The question here is at which strain along [1-100] under uniaxial stress the mean nearest-neighbour distance of ScAlInN3 (P3m1) reaches 2.09 Å, within 0.01 Å, and we answer it with PET-OMAD-S calculations in UPET. Now, runs can be done at -4.5, -3, -1.5 and 0 %, but not at any other setting.

We start at 0 %, which gives 2.17 Å. What we have so far is too high. Physics helps here: stretching a crystal usually moves its atoms apart. Following that, the next setting is -3 %, and it gives 2.12 Å. The linear estimate from the last two runs is about -4.8 %. We take -4.5 %, as close as we can get, which gives 2.09 Å. So we have hit the target of 2.09 Å within the tolerance, and it took three runs in total.